Question: at which biaxial strain in the (0001) plane does the volume per atom of Fe4Si3Ge (R3) reach 11.161 Å³, within 0.030 Å³? The answer is obtained from PBEsol calculations in VASP. Calculations are available only at -2, -1, 0, +1 and +2 %.

The search begins at 0 % with a result of 11.027 Å³.

It is known that stretching a crystal usually gives it more volume. As the value so far is too low, the search continued with +2 %. The result was 11.338 Å³.

A straight line through the last two results puts the target near +0.9 %. At +1 %, the nearest setting available, the value is 11.181 Å³.

This meets the target within the tolerance. No further runs were made.